This part of the report searches 11 crystals with the cubic perovskite structure for one with a maximum zone-centre phonon frequency without LO shift of 477.97 cm⁻¹, within 20.00 cm⁻¹, and the maximum zone-centre phonon frequency without LO shift of each candidate is calculated in turn with vdW-DF-cx in SIESTA. Earlier calculations provide the mean nearest-neighbour distance of all the candidates, and these values are collected in the following table.

```
candidate  mean nearest-neighbour distance (Å)
KMgCl3                                  2.7088
KMgH3                                   2.1860
CsNbSe3                                 2.7845
BaTiO3                                  2.1577
KHgCl3                                  2.8169
SrNbO3                                  2.1817
LaAuO3                                  2.2391
KPbCl3                                  3.0183
SrTiO3                                  2.1162
SrHfO3                                  2.2296
KMgF3                                   2.1899
```

The choice of candidates was guided by earlier results for crystals with the cubic perovskite structure, which show that those with a larger mean nearest-neighbour distance mostly have a lower maximum zone-centre phonon frequency without LO shift. The first calculation was done for KMgF3, and the result is 446.13 cm⁻¹. The result is too low, which points to a smaller mean nearest-neighbour distance. The next candidate is therefore BaTiO3, with a mean nearest-neighbour distance of 2.1577 Å, and it gives 470.92 cm⁻¹. As this falls within the allowed deviation from 477.97 cm⁻¹, this crystal is the one that was sought, and the search stopped here.